# A target minimum optical phonon frequency among crystals that contain cadmium

We have 11 crystals that contain cadmium. We want one with a minimum optical phonon frequency of 84.4 cm⁻¹, give or take 2.0 cm⁻¹. Each candidate is calculated in turn with PET-OMat-S in UPET.

Earlier calculations give the bulk modulus of each candidate. The table lists these values.

```
candidate,bulk modulus (GPa)
MgCd2AsP (P3m1),54
CdPbSe2 (R-3m),53
CdCo6Hg2Si3 (Cmmm),154
Cd4Co3 (C2/m),82
CdRhGe3 (I4mm),78
ZnCd3PbTe4Se (C222),34
CdCu2O3 (P3m1),110
Mn2CdHgS4 (P3m1),56
CdCoIrSi (P4mm),165
Mg3Cd3TeS5 (P3m1),49
MgCdHgS3 (P3m1),53
```

Among crystals that contain cadmium, a higher bulk modulus mostly goes with a higher minimum optical phonon frequency. Earlier results show this. It guides which candidate to try next.

The first candidate is CdCu2O3. Its minimum optical phonon frequency comes out as 38.6 cm⁻¹. Below the target, so we move to a higher bulk modulus. CdCoIrSi (165 GPa) yields 83.5 cm⁻¹. The target was 84.4 cm⁻¹. This crystal meets it, so the search stops here.